The target is a density of 7.09 g/cm³ for Ta3NbO10 (Pm), with a tolerance of 0.01 g/cm³. The setting varied is the biaxial strain in the (001) plane. Each run uses PET-OMAD-S in UPET. Calculations are available only at -3.6, -2.4, -1.2 and 0 %.

Run 1 is at 0 % and gives 6.85 g/cm³. A result that is too low calls for a change of setting. The change is chosen because stretching a crystal usually lowers its density. -1.2 % is taken next. It yields 6.92 g/cm³. The straight line through the last two points gives -4.1 %. The nearest possible setting is -3.6 %. There the value is 7.10 g/cm³. The result matches the target of 7.09 g/cm³ within the tolerance. No further run is needed.